The aim was to find which of 8 crystals that contain silver had a density of 7.1 g/cm³, within 0.2 g/cm³. The density was calculated for one candidate at a time with PET-OMat-S in UPET.

Each candidate's mean atomic mass was available in advance and is tabulated here.

| candidate | mean atomic mass (u) |
|---|---|
| K3CrAgSeO8 (P3m1) | 35 |
| LiAg (CsCl type) | 57 |
| Ca3AgAu2Sb2P (Pm) | 100 |
| TmCo3Ag2 (P6/mmm) | 94 |
| InAgAu2 (F222) | 154 |
| ZnAgAuGeTe4 (I-4) | 119 |
| AlCoAgAs (Pm) | 67 |
| Al3Ag (Cmmm) | 47 |

The choice of candidates followed a trend seen in earlier results for crystals that contain silver: where the mean atomic mass was higher, the density was mostly higher as well.

First, TmCo3Ag2 was calculated. Its density came out as 9.6 g/cm³. Too high. A lower mean atomic mass was sought, and AlCoAgAs, at 67 u, gave 7.1 g/cm³. This was the crystal sought, and the search for 7.1 g/cm³ ended after two runs.